The search covers 10 films with (110) faces, looking for one with a maximum atomic spin moment of 2.9 μB, within 0.1 μB. Each candidate is calculated separately with PBEsol in VASP.

Earlier calculations give the density of states near the Fermi level of each candidate, as listed below.

| candidate | crystal structure | film | DOS within 0.2 eV of the Fermi level (states/eV per atom) |
|---|---|---|---|
| Fe2NiRu(110) | P4/mmm | 8.4 Å | 1.3 |
| Fe2Ni3Ru(110) | P4/mmm | 7.1 Å | 1.1 |
| Ni6AuPd(110) | – | 8 Å, Au at the surface | 1.7 |
| MnCoNi2B2(110) | Fmm2 | 7.2 Å | 0.8 |
| MnAu4(110) | I4/m | 13.7 Å | 0.4 |
| MnCoNiPd(110) | Pmm2 | 6.3 Å | 1.0 |
| TiFeSb(110) | half-Heusler | 6.2 Å | 0.9 |
| MnGa(110) | P4/mmm | 7.6 Å | 0.8 |
| Ni2Pt(110) | I4/mmm | 9.3 Å | 1.6 |
| Co2CuPt(110) | Pmmm | 8.4 Å | 1.1 |

Among films with (110) faces, a higher density of states near the Fermi level has mostly gone with a smaller maximum atomic spin moment in earlier results, and the search uses this to pick candidates.

First up is MnAu4(110), which gives 4.0 μB.

The result lies above the target. We move to a crystal with a higher density of states near the Fermi level, MnCoNi2B2(110) (0.8 states/eV per atom), and get 3.3 μB.

A straight-line estimate from the last two runs calls for a density of states near the Fermi level of around 1.0 states/eV per atom. Next comes MnCoNiPd(110), the nearest remaining candidate at 1.0 states/eV per atom, which gives 3.7 μB.

Contrary to the rule of thumb, MnCoNiPd(110) lands further from the target, a sign that density of states near the Fermi level alone does not decide the outcome. We go on. Since the result is too high, the search turns to Fe2Ni3Ru(110), whose density of states near the Fermi level is higher at 1.1 states/eV per atom. Its result is 2.9 μB.

This is the crystal the search was looking for, found after four runs.